Among 8 crystals of space group C2/m that contain nitrogen, we look for one whose minimum direct gap lies within 0.020 eV of 3.489 eV. The calculations use GPAW at the LDA level, one candidate at a time. The crystal structures were relaxed beforehand with PBE.

Each candidate's mean atomic mass has already been determined and is shown in the following table.

| candidate | mean atomic mass (u) |
|---|---|
| ScInN2 | 46.9 |
| Sc5Ga2N7 | 33.0 |
| Al4GaN5 | 24.8 |
| Sr2InSbN4 | 58.5 |
| ScGaN2 | 35.7 |
| Sc5In2N7 | 39.5 |
| AlGa6N7 | 38.8 |
| ScBiN2 | 70.5 |

The choice of candidate is guided by earlier results for crystals of space group C2/m that contain nitrogen: in these, the mean atomic mass and minimum direct gap mostly move in opposite directions, so a higher mean atomic mass points to a smaller minimum direct gap. First, Sc5In2N7 is calculated, giving 0.873 eV. Too low. The next choice is Al4GaN5, whose mean atomic mass of 24.8 u is lower, and it yields 3.491 eV. As this falls within the tolerance, the search ends with this crystal after two runs.